Using vdW-DF-cx in SIESTA, candidates from 13 crystals that contain oxygen are calculated in turn to find an effective electron mass of 0.20 mₑ, within 0.03 mₑ. Before these runs, all structures were relaxed using PBEsol.

The candidates, with minimum direct gap as known from earlier calculations:

\begin{tabular}{lrr}
\hline
candidate & structure & minimum direct gap (eV) \\
\hline
BaSn3Pb2O9 & P4/mmm & 1.35 \\
KLaHf2O6 & Amm2 & 3.72 \\
BaTiO3 & cubic perovskite & 1.92 \\
AlInO3 & R3c & 2.44 \\
Ba2SrTi3O9 & Pm & 2.43 \\
Mg2TiO4 & Imma & 2.75 \\
Al2SiSnO6 & R3 & 2.36 \\
Ba4Zr3SnO12 & P4/mmm & 2.93 \\
LiNbZnO4 & P4\_122 & 3.03 \\
NaBiO2 & P4mm & 1.28 \\
NaAgH2O2 & Pma2 & 1.39 \\
Sr2HfPbO6 & P4/mmm & 1.18 \\
BaHf2PbO6 & Pmm2 & 3.68 \\
\hline
\end{tabular}

Earlier results for crystals that contain oxygen show that those with a larger minimum direct gap mostly have a larger effective electron mass. This guides the choice. Starting with Al2SiSnO6: 0.70 mₑ. Since the value is too high, NaBiO2 is tried next for its smaller minimum direct gap of 1.28 eV. It gives 0.35 mₑ. That is too high, so the next candidate should have a smaller minimum direct gap: Sr2HfPbO6, with 1.18 eV, which gives 0.21 mₑ. Close enough to 0.20 mₑ, so this crystal is the one looked for.